The task is to find, among 8 sodium-doped crystals, one with a change in volume per atom of 2.047 % within 0.200 %. Candidates are calculated one by one with PET-OMat-S+D3(BJ) in UPET 0.3.1.

Earlier calculations give the distance to the site's neighbours of each candidate:

| candidate | crystal structure | defect | mean distance to neighbours (Å) |
|---|---|---|---|
| Li7TaO6 | R3 | Na-doped, cell of 28 atoms | 2.18 |
| SiC | P6_3mc | Na-doped, cell of 32 atoms | 2.21 |
| BaCuSi2P3 | P2_1/m | Na-doped, cell of 42 atoms | 3.24 |
| LiHF2 | R-3m | Na-doped, cell of 64 atoms | 2.22 |
| Mg2IBr3 | P3m1 | Na-doped, cell of 24 atoms | 2.83 |
| InAs | zinc blende | Na-doped, cell of 32 atoms | 2.71 |
| InSe | R3m | Na-doped, cell of 28 atoms | 2.90 |
| CsRb3H4 | Pm-3m | Na-doped, cell of 32 atoms | 2.68 |

For sodium-doped crystals, earlier results link a larger distance to the site's neighbours to a smaller change in volume per atom in most cases. The choice of the next candidate follows this trend.

Starting with Na-doped SiC, the result is 2.707 %.

The value is too high. With a larger distance to the site's neighbours of 2.22 Å, Na-doped LiHF2 is next and gives 2.258 %.

This is too high, so the next candidate has a larger distance to the site's neighbours: Na-doped CsRb3H4, at 2.68 Å. It gives −5.092 %.

The search ends without a match. From the results so far and the rule that guided the search, the wanted crystal should have a distance to the site's neighbours between 2.22 Å and 2.68 Å, yet no untried candidate falls in that range. The closest result was 2.258 %, for Na-doped LiHF2.